We determine the biaxial strain in the (001) plane at which the band gap of ZrHfGe2O8 (I-4) reaches 4.79 eV to within 0.01 eV, using r2SCAN calculations performed with VASP. Runs could be performed exclusively at -3, -2, -1 and 0 %, and no intermediate settings were considered.

At 0 %, the first result is 4.69 eV. A result that is too low at the outermost setting leaves only one direction open. The subsequent run therefore used -1 %, for which the value was 4.79 eV. The value thus meets the target of 4.79 eV within the stated tolerance, and the search ends here after two runs.